The task is to find the biaxial strain in the (001) plane at which CoPd (Pmma) has a Fermi velocity of 3.798 ×10⁵ m/s, within 0.040 ×10⁵ m/s. I use rMS-RPBEl in VASP for the calculations. All calculations start from structures relaxed with another method, PBEsol. Keep in mind that the calculations cover just -3, -1.5, 0, +1.5 and +3 %. Values in between were not computed.

I start at +1.5 % and get 3.483 ×10⁵ m/s.

The result falls short of the target, and a single run gives no direction. I therefore try −1.5 %, which yields 3.876 ×10⁵ m/s.

Since −1.5 % and +1.5 % bracket the target, my next run is at 0 %, in between. It yields 3.686 ×10⁵ m/s.

The search ends without a match. The target of 3.798 ×10⁵ m/s lies between the results for −1.5 % and 0 %, which are neighbours, yet both miss the tolerance. I report −1.5 % as the closest, with 3.876 ×10⁵ m/s. Interpolating linearly between the two gives about −0.9 %.